# Looking through nitrogen-doped crystals for a suitable substitution energy

The question here is which of 13 nitrogen-doped crystals has a substitution energy of 3.72 eV, within 0.20 eV. The substitution energy is calculated one candidate at a time with SevenNet-0 in SevenNet 0.13.0.

Earlier calculations give the change in volume per atom for every candidate, as shown in the following table.

| candidate | crystal structure | defect | change in volume (%) |
|---|---|---|---|
| Sc2O3 | R-3c | N-doped, cell of 40 atoms | 0.687 |
| ZnBe3O4 | Amm2 | N-doped, cell of 32 atoms | 0.745 |
| Ta2O5 | Cmmm | N-doped, cell of 28 atoms | 0.524 |
| CaCuO2 | P4/mmm | N-doped, cell of 32 atoms | 0.206 |
| Cu2O | Pn-3m | N-doped, cell of 24 atoms | -0.881 |
| SiC5 | P3m1 | N-doped, +0.75% biaxial strain in the (0001) plane, cell of 54 atoms | -0.476 |
| Zr3TiO8 | I-42m | N-doped, cell of 24 atoms | 1.365 |
| KNbO3 | P4mm | N-doped, cell of 40 atoms | 0.921 |
| Ta2Pb2O7 | Fd-3m | N-doped, cell of 44 atoms | -0.369 |
| Hf4BC3 | Pm-3m | N-doped, cell of 32 atoms | -1.312 |
| LaO | rock salt | N-doped, cell of 32 atoms | 0.619 |
| Si4GeC3 | Pmm2 | N-doped, cell of 32 atoms | 0.599 |
| TiO2 | I4_1/amd | N-doped, +2.4% biaxial strain in the (001) plane, cell of 30 atoms | 0.445 |

The choice of candidates was guided by a trend seen in earlier results for nitrogen-doped crystals: those with a larger change in volume per atom mostly have a higher substitution energy.

1. For the first candidate, N-doped SiC5, the calculated substitution energy is 0.16 eV.
2. The value is too low. The next choice is therefore N-doped Ta2O5, which has a larger change in volume per atom of 0.524 %, and its result is 4.48 eV.
3. The last two results give a straight line. The target lies at a change in volume per atom of about 0.348 %. Of the candidates left, N-doped TiO2 is closest (0.445 %). It gives 4.15 eV.
4. Since the result is above the target, a crystal with a smaller change in volume per atom is chosen next. This is N-doped CaCuO2, whose change in volume per atom is 0.206 %, and it gives 3.81 eV.

Since this lies within the tolerance, this crystal is the one being searched for.